Goal: find the pressure that gives W2Se3S (P-3m1) a lattice parameter c of 25.107 Å, to within 0.020 Å. Each run is a PBE+D3(BJ) calculation in VASP 6.6.1. The available settings are 0, 0.5, 1 and 1.5 GPa. No other settings can be run.

The first run, at 0 GPa, gives 25.259 Å. The value so far is too high. Since pressure usually shortens the lattice parameters, the next setting is 0.5 GPa. It gives 25.101 Å. That matches 25.107 Å within the tolerance, and the search is done. For exactly 25.107 Å, interpolation gives about 0.481 GPa.